Our goal here: a mean nearest-neighbour distance of 2.59 Å for Fe2PdPt (P4/mmm), within 0.01 Å, by choosing the right biaxial strain in the (100) plane. All runs are done with PBEsol in Quantum ESPRESSO 7.5. You can pick from -3, -2, -1 and 0 %, and no other settings are possible for the runs.

We start at -1 % and get 2.62 Å. It helps to remember that stretching a crystal usually moves its atoms apart. Our value is too high, so -3 % is the next setting on the right side, and it gives 2.57 Å. A straight line through the last two runs reaches the target at about -2.2 %. The nearest setting available is -2 %, which gives 2.59 Å. That is close enough to 2.59 Å, and the search ends after three runs.